For WMoO6 (P4mm), we need the biaxial strain in the (001) plane at which its volume per atom comes to 14.182 Å³ within 0.020 Å³. We find it with PET-MAD-S 1.6 runs in UPET 0.3.1. Only the settings -1.5, -0.75, 0, +0.75 and +1.5 % are available for runs.

We start at 0 % and obtain 14.073 Å³. Next comes +1.5 %, chosen because stretching a crystal usually gives it more volume and the value so far is too low. This run gives 14.271 Å³. Drawing a straight line through the last two points puts the target near +0.83 %. We run the closest available setting, +0.75 %, and get 14.168 Å³. This lies within the tolerance of the target, so the search ends after three runs.